We want the mean nearest-neighbour distance of Ti3Co3Si2Ge (P-6) to be 2.4087 Å, give or take 0.0008 Å. The setting we change is the share of Co replaced by Ni. Each run is a PBEsol calculation in Quantum ESPRESSO 7.5. Keep the available settings in mind. They are 0, 33.3, 66.7 and 100 %, and nothing in between.

First run: at 33.3 %, we get 2.3964 Å. The result is too low. To see which way to go, we need a second run. At 0 % we get 2.3938 Å. The last change went the wrong way. So we switch sides and run at 100 %. The result is 2.4091 Å. The search ends here, after three runs, since this result meets the target within the tolerance.